### Search over share of In replaced by Al for a target lattice parameter c in GaIn3O6 (R3)

Task: find the share of In replaced by Al at which the lattice parameter c of GaIn3O6 (R3) reaches 13.8934 Å, within 0.0600 Å. Calculations use MACE-MPA-0 in MACE. The available settings are limited to 0, 33.3, 66.7 and 100 %, and no runs are possible in between.

At 66.7 %, the first calculation yields 13.4999 Å. The result lies below the target. A second run at 100 % is made to find the direction and yields 13.2234 Å. By a linear estimate the target lies at about 19 %. The nearest setting, 33.3 %, is run next and gives 13.9229 Å. This is within tolerance of the target, and the search ends.